**Target minimum direct gap for Ge4SnTe4Se (Cm) through adjustment of the biaxial strain in the (010) plane**

We want to find the biaxial strain in the (010) plane at which Ge4SnTe4Se (Cm) has a minimum direct gap of 0.68 eV, give or take 0.01 eV. The runs use r2SCAN in VASP 6.6.1. For this question the available settings are -2, -1, 0, +1 and +2 %. Intermediate values cannot be run.

At 0 %, the first calculation gives 0.60 eV.

Too low so far. We need a second point to see the trend, and a run at +1 % gives 0.64 eV.

The last two points, joined by a straight line, suggest about +2.0 %. We take the nearest available setting, +2 %, which gives 0.68 eV.

At +2 % we obtain 0.68 eV, close enough to 0.68 eV. That ends the search after three runs.